We seek, among 9 sheets that contain oxygen, a crystal whose electron affinity equals 1.60 eV to within 0.07 eV, calculating the electron affinity of each candidate in turn with GPAW 26.7.0 using HSE06@PBE. The geometries entering these calculations stem from an earlier relaxation with r2SCAN+rVV10.

The band gap of each candidate is known from earlier calculations and is listed in the following table.

\begin{tabular}{lrr}
\hline
candidate & form & band gap (eV) \\
\hline
GeO & 2 layers & 2.26 \\
SnPHO3 & single layer & 5.11 \\
Hg2MoO4 & 2 layers & 3.07 \\
MgH2O2 & 2 layers & 5.02 \\
B2O3 & 2 layers & 7.12 \\
HfSnO3 & single layer & 4.67 \\
NbSn2BiO6 & single layer & 3.93 \\
SnPbO2 & single layer & 3.40 \\
CdH2O2 & 3 layers & 3.51 \\
\hline
\end{tabular}

Earlier results for sheets that contain oxygen point to a common trend: where the band gap is larger, the electron affinity is mostly smaller. This relation guided the choice of candidates. Calculated first, NbSn2BiO6 has an electron affinity of 2.12 eV. Because the last value is too high, MgH2O2 is chosen next for its larger band gap of 5.02 eV, yielding 0.83 eV. Drawing a straight line through the two most recent results places the target at a band gap of roughly 4.37 eV, which leads to HfSnO3 (4.67 eV) and a result of 1.54 eV. This crystal is therefore the one that was sought, and the search ended there.